Target: a uniaxial stress of -0.6 GPa for ZnCdO2 (P-4m2), within 0.1 GPa. The setting varied is strain along [100] under uniaxial stress, and the uniaxial stress is calculated with PBE using GPAW. Only the following settings can be checked: -1.5, -0.75, +0.75 and +1.5 %.

Run 1 was made at +0.75 % and gave 0.6 GPa. So far the value is too high, and more stretching needs more tensile stress. On that basis -1.5 % is next. Outcome: -1.2 GPa. On a linear estimate the target lies at about -0.75 %. Running at the nearest available setting, -0.75 %, yields -0.6 GPa. This lies within tolerance of the target of -0.6 GPa, and the search ends after three runs.